Using PET-MAD-S 1.6 in UPET, the mean nearest-neighbour distance is calculated for one candidate after another, in order to find which of 14 crystals that contain phosphorus reaches 2.4489 Å within 0.0200 Å. For each candidate, the already known mean atomic mass is listed below.

```
candidate,mean atomic mass (u)
Al2In3P5 (R3m),55.33
AlIn3SbAs2P (Amm2),84.25
Al2BAsP2 (P3m1),33.61
B3As2P (Imm2),35.54
Nb4AsP3 (Cm),67.43
InSb2P3 (P-6m2),75.21
AlGa2BP4 (Pm),37.64
GaIn3As3P (Amm2),83.74
Al2PN (Pmc2_1),24.74
Al5GaP6 (P3m1),32.54
Sc5PN4 (I4/m),31.18
Al4In4Sb3AsP4 (R3m),70.71
Al2Ga2As2PN (Pm),48.53
SiP2 (Pa-3),30.01
```

The choice is guided by earlier results for crystals that contain phosphorus: where the mean atomic mass is higher, the mean nearest-neighbour distance is mostly larger as well.

1. The search begins with Sc5PN4. Its mean nearest-neighbour distance is calculated to be 2.2003 Å.
2. As the value falls short of the target, the next candidate should have a higher mean atomic mass. This is Al2In3P5, at 55.33 u, which gives 2.4383 Å.

The search is thus complete: this crystal meets the requirement within the tolerance.